We search 11 crystals of three elements for a crystal with a transverse speed of sound of 1.5 km/s, accepting deviations up to 0.1 km/s. Each candidate is calculated separately with PET-MAD-S 1.6 in UPET 0.3.1. For each candidate, the volume per atom is already known from previous calculations, as the table shows.

```
candidate         volume per atom (Å³)
Ta3VB4 (Cm)                     10.736
NaAlTe2 (I-42d)                 33.769
ZnCd2N2 (I4/mmm)                14.402
Ti2RuMo (P4/mmm)                15.210
TiWN (P3m1)                     12.012
TaNbRu6 (P4/mmm)                14.556
Ti3NbSi4 (Pmmm)                 14.799
Sr2PBr (R-3m)                   31.827
TaSiC2 (P-4m2)                  12.213
Sc3InN4 (I4/mmm)                11.662
Y4GaN5 (R-3m)                   13.587
```

Since earlier results for crystals of three elements show a lower transverse speed of sound mostly accompanying a larger volume per atom, this relation serves as a guide in the search.

For Y4GaN5, with which the search opens, the result is 3.7 km/s.

To bring the value down toward the target, a crystal with a larger volume per atom is chosen next: Sr2PBr, at 31.827 Å³, which gives 2.3 km/s.

The result is above the target, so we continue with NaAlTe2, a candidate with a larger volume per atom (33.769 Å³), and obtain 1.5 km/s.

With this value inside the tolerance, the crystal sought has been found, and the search ends after three runs.